To identify which of 11 crystals of two elements has a density of 5.95 g/cm³ within 0.20 g/cm³, we compute the density of individual candidates sequentially with BLYP+D4 in VASP.

The candidates and their known mean atomic mass are listed as follows.

| candidate | structure | mean atomic mass (u) |
|---|---|---|
| LiCl | rock salt | 21.20 |
| Al2O3 | P-3m1 | 20.39 |
| PbF2 | fluorite | 81.73 |
| LaTe | rock salt | 133.25 |
| ZnO | wurtzite | 40.69 |
| HfSi2 | Cmcm | 78.22 |
| BiS | CsCl type | 120.52 |
| GaN | rock salt | 41.87 |
| NiSi2 | fluorite | 38.29 |
| SrO | rock salt | 51.81 |
| HfO2 | P2_1/c | 70.16 |

Within crystals of two elements, a higher mean atomic mass has mostly been found together with a higher density in previous results, and this observation informs which candidate is examined next.

For the first candidate, GaN, the calculation yields 7.34 g/cm³.

With the result too high, Al2O3 is selected for its lower mean atomic mass (20.39 u). Its calculated value is 3.02 g/cm³.

A straight line through the last two results places the target at a mean atomic mass of about 34.96 u. Among the remaining candidates, NiSi2 (38.29 u) comes closest and gives 4.80 g/cm³.

The result being too low, the search proceeds to ZnO, whose mean atomic mass of 40.69 u is higher. It returns 5.54 g/cm³.

After four runs, no crystal satisfying the criterion was identified. The closest result is 5.54 g/cm³ for ZnO. According to the guiding rule and the data collected, the sought crystal should exhibit a mean atomic mass between 40.69 u and 41.87 u, and none of the candidates not yet examined lies there.